The aim is to find which of 10 crystals that contain germanium has an effective electron mass of 0.249 mₑ, within 0.010 mₑ. The effective electron mass is calculated with r2SCAN+rVV10 in the unnamed plane-wave code, one candidate at a time. The table below lists the minimum direct gap of each candidate, taken from earlier calculations.

<table>
<tr><th>candidate</th><th>minimum direct gap (eV)</th></tr>
<tr><td>MgZn2Ge3O6 (P3m1)</td><td>0.677</td></tr>
<tr><td>Sc2GeS4 (R3m)</td><td>1.117</td></tr>
<tr><td>HfTi2GeO8 (Pmm2)</td><td>2.814</td></tr>
<tr><td>Cs2Ge2O3 (R-3m)</td><td>1.372</td></tr>
<tr><td>GeSnS2 (P4mm)</td><td>0.594</td></tr>
<tr><td>Si7GeC8 (R3m)</td><td>3.160</td></tr>
<tr><td>ZrTiGe2O6 (I4mm)</td><td>2.889</td></tr>
<tr><td>Ba2ZrGeO6 (Amm2)</td><td>3.324</td></tr>
<tr><td>Ge7SnSe8 (Cm)</td><td>1.014</td></tr>
<tr><td>Cu2GeTeS2 (Imm2)</td><td>0.515</td></tr>
</table>

Earlier results for crystals that contain germanium indicate that the minimum direct gap and the effective electron mass mostly rise together. Candidates with a larger minimum direct gap are therefore expected to have a larger effective electron mass. The first calculation is made for HfTi2GeO8 and yields 0.545 mₑ. Because the last result is too high, the search moves to a crystal with a smaller minimum direct gap, namely GeSnS2 (0.594 eV). The result is 0.301 mₑ. This is too high, so the next candidate should have a smaller minimum direct gap: Cu2GeTeS2, with 0.515 eV. It gives 0.253 mₑ. After three runs, Cu2GeTeS2 is found to meet the target, with a calculated value of 0.253 mₑ.